Calculations with rev-vdW-DF2 in VASP are used to answer one question: at which pressure does MgGeSn2O4 (Cm) reach a lattice parameter a of 4.79 Å, within 0.01 Å? Runs can only be made at 0, 0.5, 1 and 2 GPa.

At 0 GPa, the starting point, the value comes out as 4.82 Å. Here the result is too high. Since pressure usually shortens the lattice parameters, we can tell where to look rather than guess. The next run uses 0.5 GPa, and it yields 4.79 Å. That value is near enough to the target, so we stop after two runs.